Using PET-OMat-S in UPET 0.3.1, I calculate the maximum zone-centre phonon frequency without LO shift of 13 crystals of space group C2 one at a time until one gives 215.8 cm⁻¹ within 10.0 cm⁻¹. The mean atomic mass of each candidate is already known and is listed below.

| candidate | mean atomic mass (u) |
|---|---|
| Al2GaIn2P5 | 50.8 |
| Fe5Ni3 | 56.9 |
| CdHg5S6 | 109.0 |
| HfTi3Si4Ge4 | 60.4 |
| NaGaP2S7 | 34.5 |
| Pd5Pt3W4 | 154.4 |
| V2Si3Ge | 43.1 |
| AlGa2In3Sb6 | 103.5 |
| PdPt5Si3 | 129.6 |
| Al2Cu2Te3S | 74.5 |
| Mg3Zn3In4N8 | 46.7 |
| Fe2CoNi3 | 57.8 |
| K2Hg3Ge2Te8 | 123.1 |

I chose candidates with this in mind: among crystals of space group C2, earlier results show that the maximum zone-centre phonon frequency without LO shift is mostly lower where the mean atomic mass is higher.

For Fe5Ni3, the first candidate, I get 307.2 cm⁻¹.

The result is too high. I move to a higher mean atomic mass and try AlGa2In3Sb6 (103.5 u), which gives 277.5 cm⁻¹.

Too high, so next comes PdPt5Si3 with a higher mean atomic mass of 129.6 u, giving 344.5 cm⁻¹.

Contrary to the rule of thumb, PdPt5Si3 took the value further from the target. The mean atomic mass clearly does not decide everything, and I go on. To bring the value down, I pick Pd5Pt3W4, with a higher mean atomic mass (154.4 u), and get 212.7 cm⁻¹.

This crystal meets the target of 215.8 cm⁻¹, which ends the search.